# Finding the pressure at which Na2SnPbO4 (P-6m2) reaches a target density

We look for the pressure that brings the density of Na2SnPbO4 (P-6m2) to 5.76 g/cm³ (tolerance 0.04 g/cm³), using PBE in CP2K. Runs are possible only at 0, 2.5, 5 and 10 GPa.

The first run, at 2.5 GPa, gives 5.59 g/cm³. With the value too low, the search turns to 10 GPa, because pressure raises the density. The run gives 6.09 g/cm³.

The linear estimate from the last two runs is about 5.0 GPa. We run at 5 GPa, the closest available setting, and get 5.77 g/cm³. This lies within the tolerance, so the search ends after three runs.